The task is to find a biaxial strain in the (001) plane for WMoO6 (P4mm). At that biaxial strain in the (001) plane, the mean nearest-neighbour distance should be 1.816 Å, within 0.001 Å. Calculations with PBE in GPAW answer this. The settings at which a calculation may be performed are restricted to -1.5, -0.75, 0, +0.75 and +1.5 %.

A first calculation at 0 % gives 1.812 Å. So far the result was too low. It is known that stretching a crystal usually moves its atoms apart. That pointed to +0.75 % as the next setting. The run gave 1.819 Å. No setting meets the target of 1.816 Å. The target lies between the results for 0 % and +0.75 %. These two settings are neighbours. Neither result is within the tolerance. The closest is +0.75 %, at 1.819 Å. A straight line between the two results reaches 1.816 Å at about +0.43 %.